Among 10 crystals of four elements, a crystal with a minimum direct gap of 2.1 eV, within 0.1 eV, is sought. Candidates are calculated one after the other with PBE0@PBE in GPAW. All calculations were performed on structures previously relaxed with rev-vdW-DF2.

The mean atomic mass of each candidate is already known and is listed below.

<table>
<tr><th>candidate</th><th>structure</th><th>mean atomic mass (u)</th></tr>
<tr><td>CdSnI3Br</td><td>Cm</td><td>115.3</td></tr>
<tr><td>Mo4TeSe5S2</td><td>P3m1</td><td>80.9</td></tr>
<tr><td>W4TeSe5S2</td><td>P3m1</td><td>110.2</td></tr>
<tr><td>GeSnSeS</td><td>Pm</td><td>75.6</td></tr>
<tr><td>CdMoTeO6</td><td>P-42_1m</td><td>48.0</td></tr>
<tr><td>Zn5Sn3TeSe7</td><td>Pm</td><td>85.2</td></tr>
<tr><td>HgWSO6</td><td>P-42_1m</td><td>56.9</td></tr>
<tr><td>WMo3Te5S3</td><td>Pm</td><td>100.5</td></tr>
<tr><td>Sn3Pb5TeSe7</td><td>Pm</td><td>129.5</td></tr>
<tr><td>BiSbTe2Se</td><td>R3m</td><td>133.0</td></tr>
</table>

Among crystals of four elements, a higher mean atomic mass has mostly been found together with a smaller minimum direct gap in earlier results. The choice of the next candidate is guided by this.

A first calculation was made for CdMoTeO6, giving 5.4 eV. That is too high, so the next candidate should have a higher mean atomic mass: W4TeSe5S2, with a mean atomic mass of 110.2 u. It gives 1.5 eV. A straight line through the last two results puts the target at a mean atomic mass of about 100.6 u. Of the remaining candidates, WMo3Te5S3 comes nearest (100.5 u), and it gave 2.1 eV. With this result, the crystal sought is identified, and the search is stopped.